Target: a longitudinal speed of sound of 7.761 km/s, within 0.200 km/s. The candidates are 13 crystals of three elements. We run PBEsol calculations in VASP, one crystal after another. Earlier calculations cover the volume per atom of each candidate. The values are collected in this table.

| candidate | volume per atom (Å³) |
|---|---|
| BaICl (P4/nmm) | 34.008 |
| Mg2Zn3O5 (Imm2) | 11.857 |
| K3SeF (Pm-3m) | 26.115 |
| Hf3TiN4 (Pm-3m) | 10.908 |
| CoRuSi2 (P4/mmm) | 11.420 |
| SrPbF4 (P4/mmm) | 16.516 |
| TaVN2 (Imm2) | 9.603 |
| In3Ni2Ag (Cmmm) | 18.375 |
| MgNi3B (Pm-3m) | 11.158 |
| Zr2TaC3 (I4/mmm) | 12.075 |
| In4As3P (R3m) | 27.524 |
| LuTi3N4 (Pm-3m) | 10.207 |
| Cd4SeS3 (Amm2) | 25.638 |

The choice is guided by earlier results for crystals of three elements. They show that a larger volume per atom mostly comes with a lower longitudinal speed of sound.

1. First up is BaICl, with a longitudinal speed of sound of 3.099 km/s.
2. The result is below the target. The next candidate should have a smaller volume per atom. We take Mg2Zn3O5, whose volume per atom is 11.857 Å³, and get 6.470 km/s.
3. Since the value is too low, we look for a smaller volume per atom. TaVN2 has 9.603 Å³. It gives 7.852 km/s.

The target is met by TaVN2, which gives 7.852 km/s, after three runs.